**Finding the biaxial strain in the (001) plane at which AlGa3O6 (Cm) reaches a target in-plane stress**

The aim of this numerical experiment is to find the biaxial strain in the (001) plane at which the in-plane stress of AlGa3O6 (Cm) reaches 2.455 GPa, within 0.500 GPa, using PET-OMat-S calculations in UPET. Runs are available at -1.6, -0.8, +0.8 and +1.6 % and at no other setting.

Starting at +1.6 %, we obtain 5.329 GPa.

As the current result is too high and more stretching needs more tensile stress, the search continues on the side this indicates, with +0.8 %. That run gives 2.764 GPa. The result therefore agrees with the target of 2.455 GPa within the tolerance, and no further runs are needed.